At what biaxial strain in the (100) plane does the mean nearest-neighbour distance of Ge (P4_32_12) reach 2.494 Å, to within 0.001 Å? We answer this with calculations using PBEsol in GPAW. Calculations are possible at -1.5, 0, +1.5 and +3 %, but not at any setting in between.

A first run at 0 % yields 2.487 Å. The value so far is too low. Since stretching a crystal usually moves its atoms apart, the next setting should be +3 %, which gives 2.497 Å. From a straight line through the two most recent points, the target lies near +2.1 %. At +1.5 %, the nearest available setting, the result is 2.494 Å. The target of 2.494 Å is met within the tolerance, and the search ends here.